We search 12 crystals that contain oxygen for one whose density equals 6.1 g/cm³ within 0.1 g/cm³. Each candidate in turn gets a calculation with PET-OMAD-S in UPET 0.3.1. The following table shows the mean atomic mass, known in advance for every candidate.

| candidate | structure | mean atomic mass (u) |
|---|---|---|
| W3MoO12 | Pmm2 | 52.47 |
| Mg2WMoH4O10 | P1 | 27.36 |
| WO3 | P4/nmm | 57.96 |
| YAsO4 | I4_1/a | 37.97 |
| InTlB2O6 | R-3 | 43.68 |
| WTeO6 | P4mm | 50.93 |
| SnTeO4 | Cmmm | 51.72 |
| SiGe3O8 | Immm | 31.16 |
| CaWO4 | I4_1/amd | 47.99 |
| LiNbO3 | P2_1/c | 29.57 |
| Zr3PbO4F6 | Fm-3m | 47.06 |
| YTaGe2O6 | Fm-3m | 51.11 |

Earlier results for crystals that contain oxygen show that those with a higher mean atomic mass mostly have a higher density, and this guides the choice of the next candidate. The first candidate, Mg2WMoH4O10, gives 3.8 g/cm³. Too low, so we pick a crystal with a higher mean atomic mass, namely WTeO6 at 50.93 u. It yields 5.9 g/cm³. A linear estimate gives a mean atomic mass of about 53.17 u. W3MoO12 comes nearest among the remaining candidates, with 52.47 u, and its result is 6.3 g/cm³. This is too high, so the next candidate has a lower mean atomic mass: YTaGe2O6, with 51.11 u. It gives 6.1 g/cm³. This crystal is therefore the one the search looks for.